## Searching crystals that contain aluminium for a target volume per atom

The question here is which of 10 crystals that contain aluminium has a volume per atom of 21.38 Å³, within 0.40 Å³, with the volume per atom calculated for one candidate at a time at the r2SCAN level in VASP 6.6.1. Listed below is the known mean atomic mass of each candidate crystal.

| candidate | mean atomic mass (u) |
|---|---|
| MgAl2N2F2 (F-43m) | 20.6 |
| Hf3TiAl2C2 (P-6m2) | 82.7 |
| LaAlCu2O4 (C2/m) | 44.6 |
| Al4As2PN (Cm) | 37.8 |
| LaSc2AlO6 (P4/mmm) | 35.2 |
| Al3WN2 (Imm2) | 48.8 |
| MgAl4PbO8 (F-43m) | 33.4 |
| AlGa2InSb3P (Pm) | 84.7 |
| YAlIn2N4 (Pm) | 50.2 |
| GaAl3N4 (I-42m) | 25.8 |

For crystals that contain aluminium, earlier results show that the mean atomic mass and the volume per atom mostly rise together, with a higher mean atomic mass usually coinciding with a larger volume per atom, and the search made use of this. The search starts with GaAl3N4, for which the calculation gives 10.66 Å³. Since the target is undershot, the next candidate is Hf3TiAl2C2, whose mean atomic mass is higher at 82.7 u, and it returns 15.87 Å³. As the result falls short of the target, the search turns to a crystal with a higher mean atomic mass, namely AlGa2InSb3P (84.7 u), and obtains 28.21 Å³. After three runs, the search ends without a match. Both the accumulated results and the selection rule point to a mean atomic mass between 82.7 u and 84.7 u for the sought crystal, but no remaining candidate lies in this range, and the nearest result, 15.87 Å³, belongs to Hf3TiAl2C2.